### Screening crystals of two elements for a crystal with a given density

Which of 14 crystals of two elements has a density of 7.1 g/cm³, within 0.5 g/cm³? We calculate the density one candidate at a time with PET-OMAD-S in UPET.

The mean atomic masses of all candidates are available beforehand and listed here:

```
candidate   structure  mean atomic mass (u)
Sc3Hf           P-6m2                 78.34
Zr3Al        P6_3/mmc                 75.16
Cr3O            P-31c                 43.00
ZnPd3        P6_3/mmc                 96.16
AgPt3          I4/mmm                173.28
W3O             P-31c                141.88
AlGa3          P4/mmm                 59.04
GeSn5            F222                111.03
LaIn3      Cu3Au type                120.84
LiN3             R-3m                 12.24
CdP4           P2_1/c                 47.26
Nb2O5            C2/m                 37.97
TaRu3      Cu3Au type                121.04
RhMo             R-3m                 99.43
```

We choose candidates with one rule in mind: in earlier results for crystals of two elements, those with a higher mean atomic mass mostly had a higher density. We start with TaRu3. Its density comes out as 14.1 g/cm³. The last value is too high. A lower mean atomic mass points to AlGa3, at 59.04 u, which gives 5.7 g/cm³. Drawing a straight line through the two latest results gives a mean atomic mass of about 69.37 u. We take Zr3Al, at 75.16 u the closest of those left, and get 6.1 g/cm³. A straight line through the last two results puts the target at a mean atomic mass of about 115.46 u. Of the remaining candidates, GeSn5 comes closest, with 111.03 u, and gives 7.3 g/cm³. After four runs, GeSn5 turns out to meet the target, with a value of 7.3 g/cm³.